Which pressure gives Mg2Si (antifluorite) the wanted elastic constant C11

Search log for Mg2Si (antifluorite): which pressure gives an elastic constant C11 of 127.27 GPa, with a tolerance of 1.00 GPa? Each point is a PBEsol calculation in Quantum ESPRESSO. Only 0, 1.5, 3 and 4.5 GPa are available as settings for the runs.

Starting point 0 GPa yields 119.25 GPa.

With the starting run at the edge of the range and its value too low, all remaining candidates lie on one side. Result for 1.5 GPa: 127.22 GPa.

Close enough to 127.27 GPa. Done after two runs.